At which pressure does the mean nearest-neighbour distance of SiGe2 (Imm2) reach 2.3911 Å, within 0.0030 Å? This is determined by calculations with PET-MAD-S 1.6 in UPET. Only the settings 0, 2, 4 and 8 GPa are available for calculation.

A first run at 0 GPa gives 2.4097 Å. Result so far: too high. It is known that pressure usually brings the atoms closer together. Accordingly, 2 GPa was run next and gave 2.3896 Å.

The result lies within the tolerance of the target, so the search was ended after two runs. The interpolated setting for 2.3911 Å is about 1.85 GPa.